For CsPbCl3 (cubic perovskite), the aim was to find the biaxial strain in the (001) plane at which the mean nearest-neighbour distance came to 3.1096 Å, to within 0.0020 Å. This was done by calculations with CHGNet 0.3.0, using the chgnet package. No settings other than -1, -0.5, 0, +0.5 and +1 % could be used for the runs.

The search began at +0.5 %, where the value came out at 3.1140 Å. Because stretching a crystal usually moves its atoms apart, and the value up to this point was too high, -0.5 % was taken as the next setting. It yielded 3.0979 Å. A straight line through the last two runs reached the target at about +0.23 %. The nearest available setting was 0 %, which gave 3.1092 Å. With this value inside the tolerance, the search was complete after three runs.

For reference, every run of this search is collected below in chronological order.

| strain (%) | mean nearest-neighbour distance (Å) |
|---|---|
| 0.5 | 3.1140 |
| -0.5 | 3.0979 |
| 0 | 3.1092 |